Using r2SCAN+D3(BJ) in VASP 6.6.1, we searched for the biaxial strain in the (0001) plane at which the strain normal to the plane of La2Te2S (R-3m) came to 1.313 %, within 0.300 %. Runs were possible only at the settings -3, -1.5, +1.5 and +3 %, so the calculations were limited to these values.

The first setting tried was -3 %, and the result was 2.441 %.

At this point the value was too high. From physics, a crystal that is stretched in a plane usually gets thinner across it. Following this, +1.5 % was run next and gave -1.290 %.

The last two runs, joined by a straight line, pointed to about -1.6 %. Since the nearest available setting was -1.5 %, the run was made there. It gave 1.274 %.

As this was close enough to 1.313 %, the search was finished.

For reference, the runs from this section were collected in the following table in the order they were made.

| strain (%) | normal strain (%) |
|---|---|
| -3 | 2.441 |
| 1.5 | -1.290 |
| -1.5 | 1.274 |